For Ni2SiO4 (spinel), the biaxial strain in the (111) plane was sought at which the in-plane stress equals −5.267 GPa, within 1.000 GPa. The answer was obtained from rigid-ion Morse calculations in LAMMPS. Calculations are restricted to the settings -2.4, -1.2, +1.2 and +2.4 %, and no others can be run.

The search was started at +2.4 %, where 8.538 GPa was obtained. The run so far gave a value that is too high, and more stretching needs more tensile stress. This points towards −1.2 %, which was run next and gave −5.053 GPa. This agrees with the target of −5.267 GPa within the tolerance. In total, two runs were made.